Screening crystals that contain cadmium for a given formation energy

This brief looks among 12 crystals that contain cadmium for one with a formation energy of -0.694 eV/atom, with a tolerance of 0.020 eV/atom. Runs use PBE in VASP 6.6.1, one candidate at a time.

For each candidate, the mean nearest-neighbour distance is already known from earlier calculations:

```
candidate     structure  mean nearest-neighbour distance (Å)
ZnGa2Cd2GeO8         Cm                                 1.98
Cd3Se2S              Cm                                 2.62
ZnCdSe2          P6_3mc                                 2.54
Cd3Te2S           P-3m1                                 2.93
Mn2ZnCdTe4          R3m                                 2.73
Cd5Hg3SeS7          R3m                                 2.59
ZnCdSn2PbSe5         Cm                                 2.75
Cd4SeS3            Amm2                                 2.58
CdZnS2           P6_3mc                                 2.41
Cd3Se2S              Cc                                 2.61
Mg3Cd3Te5Se          Cm                                 2.75
Zn2CdTe3             Cm                                 2.71
```

I rely on a trend from earlier results for crystals that contain cadmium: those whose mean nearest-neighbour distance is larger mostly have a formation energy that is higher.

The first candidate is Cd4SeS3, and its formation energy comes out as -0.625 eV/atom. Above the target, so the next candidate should have a smaller mean nearest-neighbour distance. ZnCdSe2, at 2.54 Å, gives -0.639 eV/atom. That is too high, so I turn to a crystal with a smaller mean nearest-neighbour distance: CdZnS2, at 2.41 Å. It gives -0.688 eV/atom. The search ends with CdZnS2, at -0.688 eV/atom, after three runs.